## A search among crystals that contain silicon for a given Young's modulus

Which of 12 crystals that contain silicon has a Young's modulus of 185.4 GPa, to within 6.0 GPa? To answer this, candidates are calculated one after another with PET-OMAD-S, using UPET 0.3.1.

Earlier calculations provide the formation energy for every candidate, as set out in the following table.

```
candidate     structure  formation energy (eV/atom)
Mg4Si2GeSnN8         P1                       -0.92
Si4Ge4SnC            Cm                        0.17
ZrSi3C4            Amm2                       -0.01
Zn2SiSnSb4          I-4                        0.02
NbAgSi2          P4/nmm                       -0.31
Si3Ge11             R3m                        0.01
ZrTi2NbSi8           Pm                       -0.65
Hf2Si2PI           P4mm                       -0.70
Pt3WSi4              Pm                       -0.56
Si5Ge3Sn2           R3m                        0.10
Cu2HgSiSe4        I-42m                       -0.28
HfTi3Si2Ge2          Pm                       -0.77
```

Within crystals that contain silicon, earlier results suggest that the Young's modulus is mostly lower where the formation energy is higher. The candidates are chosen with this in mind. The search started from Cu2HgSiSe4, for which the calculated Young's modulus is 61.7 GPa. Because the result is too low, a candidate with a lower formation energy followed, namely Mg4Si2GeSnN8 with -0.92 eV/atom. The calculated value is 212.7 GPa. A linear estimate from the last two results suggests a formation energy of roughly -0.80 eV/atom. The closest remaining candidate is HfTi3Si2Ge2, with -0.77 eV/atom, whose calculation yielded 204.5 GPa. Joining the last two results by a straight line gives a formation energy of about -0.42 eV/atom for the target. Among those left, NbAgSi2 (-0.31 eV/atom) is nearest, and its result was 175.1 GPa. From a linear estimate through the last two points, a formation energy of about -0.47 eV/atom is expected to meet the target. Pt3WSi4, with -0.56 eV/atom, lies closest, and it gave 184.7 GPa. This identifies the crystal sought, and no further candidates need to be examined.